## Biaxial strain in the (100) plane required for a given minimum direct gap of MgGeO3 (Cmcm)

Calculations with r2SCAN in the unnamed plane-wave code determine which biaxial strain in the (100) plane brings the minimum direct gap of MgGeO3 (Cmcm) to 3.555 eV, within 0.010 eV. The available settings are restricted to -1, -0.5, 0, +0.5 and +1 %.

The first run, at 0 %, gives 3.690 eV.

Too high. A second run at +0.5 % is needed to see which way the value moves. It gives 3.626 eV.

By a linear estimate through the last two points, the target lies at about +1.05 %. The next run uses +1 % and yields 3.560 eV.

With this result inside the tolerance of the target, the search is complete.